**Choice of thickness of a film with (11-20) faces for a target work function in ThPb (R-3m)**

This entry determines, by r2SCAN calculations in the unnamed code, the thickness of a film with (11-20) faces at which ThPb (R-3m) attains a work function of 3.297 eV within 0.007 eV. Calculations can be done at 3.5, 5.2, 7 and 8.7 Å and at no other settings.

I start at 8.7 Å and obtain 3.163 eV. I began at an extreme setting, and the value came out too low. That leaves the settings on a single side, and of these I take 5.2 Å next. The result is 3.237 eV. The change was in the right direction but too small, so I take 3.5 Å next and obtain 3.293 eV. With this value inside the tolerance, the search is complete after three runs.